**Finding the pressure that gives Al2O3 (R-3c) a chosen lattice parameter a**

My aim was to find the pressure for which the lattice parameter a of Al2O3 (R-3c) comes to 4.7289 Å with an accuracy of 0.0020 Å. I did this with PBEsol in VASP 6.6.1. Runs were possible only at 0, 2, 4 and 8 GPa, so I had to choose from these values.

I started at 0 GPa and got 4.7747 Å. Because pressure usually shortens the lattice parameters, and my value was too high, I tried 4 GPa next and obtained 4.7504 Å. A straight line through the last two runs reaches the target at about 7.5 GPa. The nearest setting I could use was 8 GPa, and it gave 4.7276 Å. Because this result is within the tolerance of the target, I did not need any further runs.

The runs I made, listed in the same order as I did them, are shown in this table.

| pressure (GPa) | a (Å) |
|---|---|
| 0 | 4.7747 |
| 4 | 4.7504 |
| 8 | 4.7276 |